At which biaxial strain in the (0001) plane does the effective hole mass of GaAlN2 (P3m1) reach 1.681 mₑ, within 0.050 mₑ? We answer this with calculations using RPBE in VASP. Runs are available at -2.4, -1.2, 0 and +1.2 % and at no other settings.

We start at 0 % and get 0.648 mₑ. The value is below the target, but a single run does not show the direction. A second run at -1.2 % gives 0.582 mₑ.

Since the value moved away from the target, we switch direction and run at +1.2 %, which gives 1.667 mₑ. We are now close enough to the target of 1.681 mₑ, and the search is complete after three runs.